# Determination of the pressure at which Ti2Si3C5 (P3m1) attains a target density

The question addressed was at which pressure the density of Ti2Si3C5 (P3m1) attains 3.515 g/cm³, within 0.020 g/cm³. It was answered by PBEsol calculations performed with Quantum ESPRESSO. Only the settings 0, 5, 10 and 20 GPa can be used for the runs.

The first run, at 5 GPa, gave 3.612 g/cm³. So far the result is too high. It is known that pressure raises the density. Accordingly, 0 GPa is chosen as the next setting, and 3.525 g/cm³ is obtained. The tolerance is met, and the search is concluded with two runs in total.